**Finding the biaxial strain in the (100) plane that gives LuTa3O9 (P2_1/m) its target band gap**

This search fixes the biaxial strain in the (100) plane for which LuTa3O9 (P2_1/m) reaches a band gap of 3.89 eV, give or take 0.01 eV. Calculations: r2SCAN, VASP 6.6.1. The setup allows runs at -2.25, -1.5, -0.75 and 0 % and at no other settings.

First run at -0.75 %: 3.97 eV. Too high so far, and the direction is unclear from a single run. We add a run at -2.25 %: 4.06 eV. Drawing a straight line through the last two points puts the target near +0.58 %. At 0 %, the nearest option, we obtain 3.89 eV. The result falls within the tolerance, and the search ends.